### Crystals that contain magnesium with a given minimum direct gap

The search seeks, among 10 crystals that contain magnesium, one with a minimum direct gap of 3.51 eV to within 0.20 eV, calculating each candidate in turn with HSE06@PBE in GPAW 26.7.0. Structural relaxation preceded the calculations and was done with PBEsol. The mean atomic mass of each candidate is already known:

| candidate | mean atomic mass (u) |
|---|---|
| MgBeO2 (P3m1) | 16.3 |
| RbLiMgF4 (P4/mmm) | 27.5 |
| MgZn2Se3 (Imm2) | 65.3 |
| MgSiO3 (C2/c) | 20.1 |
| MgZnO2 (P-6m2) | 30.4 |
| MgZn5S6 (Pmm2) | 45.3 |
| Mg5Te4Se (I-4) | 71.1 |
| MgSiO3 (R-3c) | 20.1 |
| Mg4Te3Se (Pm) | 69.9 |
| MgAl2GeN4 (I-4) | 25.9 |

The choice is guided by earlier results for crystals that contain magnesium, in which the minimum direct gap is mostly smaller where the mean atomic mass is higher.

Starting with MgZnO2, the result is 3.85 eV. To lower the result, MgZn5S6, with a higher mean atomic mass of 45.3 u, is calculated next: 3.51 eV. This meets the target of 3.51 eV within the tolerance, so the crystal is the one looked for.